Finding the biaxial strain in the (001) plane that gives AlRu (CsCl type) a chosen product of resistivity and mean free path

The question here is at which biaxial strain in the (001) plane the product of resistivity and mean free path of AlRu (CsCl type) reaches 5.43 ×10⁻¹⁶ Ω m², within 0.01 ×10⁻¹⁶ Ω m². We answer it with PBEsol calculations in the unnamed plane-wave code. The settings we can run are -3, -2, -1 and 0 %, and those are the only ones available to us.

The first run is at 0 %, and it gives 5.55 ×10⁻¹⁶ Ω m².

Since the first run sat at one end of the range and its value was already too high, there is only one direction left to go. So we move to -1 %, which gives 5.51 ×10⁻¹⁶ Ω m².

Putting a straight line through the last two results puts the target at roughly -3.0 %. The closest setting is -3 %, and there we get 5.43 ×10⁻¹⁶ Ω m².

Close enough, so no further runs are needed.